### Finding a wanted band gap among crystals of space group I-4

Which of 11 crystals of space group I-4 has a band gap of 0.81 eV, within 0.09 eV? We calculate the band gap one candidate at a time with BEEF-vdW in VASP 6.6.1.

Here is the formation energy of each candidate, as found in earlier calculations.

| candidate | formation energy (eV/atom) |
|---|---|
| HfGe2SnO8 | −2.0873 |
| MgCdSi2P4 | −0.3312 |
| InTlAg2S4 | −0.3239 |
| AlAgPbTe4 | −0.1973 |
| MgBeSi2As4 | −0.2016 |
| MgCuAgSiSe4 | −0.5118 |
| MgBeGe2As4 | −0.1784 |
| ZnCu2GeTe4 | −0.1911 |
| HfTiGe2O8 | −2.4200 |
| ZnBeGe2N4 | −0.3325 |
| MgBePb2As4 | −0.0650 |

For crystals of space group I-4, earlier results suggest a simple guide: a higher formation energy usually comes with a smaller band gap.

1. The search begins with AlAgPbTe4, which gives 0.00 eV.
2. We need to go up, so we try a lower formation energy: MgCuAgSiSe4 at −0.5118 eV/atom, which gives 0.67 eV.
3. That is too low, so the next candidate should have a lower formation energy: HfGe2SnO8, with −2.0873 eV/atom. It gives 2.14 eV.

After three runs, the search ends without a match. Judging by the results so far and the rule that guided the search, the crystal we want should have a formation energy between −2.0873 eV/atom and −0.5118 eV/atom, but none of the untried candidates falls in that range. The closest result came from MgCuAgSiSe4, at 0.67 eV.